In this section, 8 films that contain cadmium were searched for one with an electron affinity of 3.4 eV to within 0.1 eV. The runs were made one after another with PBE in Quantum ESPRESSO.

Earlier calculations had already given the mean nearest-neighbour distance for every candidate. These values are collected below.

| candidate | crystal structure | film | mean nearest-neighbour distance (Å) |
|---|---|---|---|
| Cd4PbSe5(100) | Imm2 | 4.4 Å | 2.630 |
| Zn2CdO3(100) | C2 | 15.3 Å | 2.008 |
| CdPbSeS(11-20) | P3m1 | 8.1 Å | 2.647 |
| Mg2ZnCdO4(11-20) | R3m | 4.7 Å | 1.958 |
| Y4CdAs4S(11-20) | R3m | 4.5 Å | 2.731 |
| CdSb(001) | Pbca | 4.4 Å | 2.775 |
| CdSiO3(100) | C2/m | 13.5 Å | 1.762 |
| Cd2TeSe(11-20) | P3m1 | 6.8 Å | 2.684 |

Among films that contain cadmium, a larger mean nearest-neighbour distance had mostly gone with a smaller electron affinity in earlier results. The choice of candidates followed this trend. Starting with Mg2ZnCdO4(11-20), the calculation gave 4.1 eV. As the value was above the target, Cd4PbSe5(100) was calculated next, having a larger mean nearest-neighbour distance, 2.630 Å. It gave 3.6 eV. The value lay above the target. The next candidate therefore had a larger mean nearest-neighbour distance: CdSb(001), with 2.775 Å, which gave 3.4 eV. This crystal was therefore the one sought, and the search ended after three runs.